On the biaxial strain in the (111) plane required for a specified volume per atom in SiC (zinc blende)

For SiC (zinc blende), the biaxial strain in the (111) plane is to be found at which the volume per atom equals 10.23 Å³ within 0.01 Å³. To this end, a series of calculations is performed in VASP 6.6.1 with r2SCAN. Runs were possible at -0.5, 0, +0.5 and +1 % only, and the discussion below is confined to these settings.

Beginning at 0 %, the first run returns 10.33 Å³.

At −0.5 %, the calculation gives 10.23 Å³. This setting was selected because the preceding value was too high and because stretching a crystal usually gives it more volume.

With this result, the target of 10.23 Å³ is met within the tolerance, and the search concludes after two runs.